## What pressure brings the lattice parameter a of LiMo3S6 (P-3m1) to a target value

Using PBE+D3(BJ) in VASP, I searched for the pressure at which LiMo3S6 (P-3m1) has a lattice parameter a of 3.1775 Å, within 0.0020 Å. Settings other than 0, 1.5, 3 and 4.5 GPa could not be run, so only those values are covered.

Starting at 0 GPa, the result is 3.2018 Å. Here the physics helps: pressure usually shortens the lattice parameters. With the current value too high, the search moves to 3 GPa, giving 3.1780 Å. That matches 3.1775 Å within tolerance, so the search is done.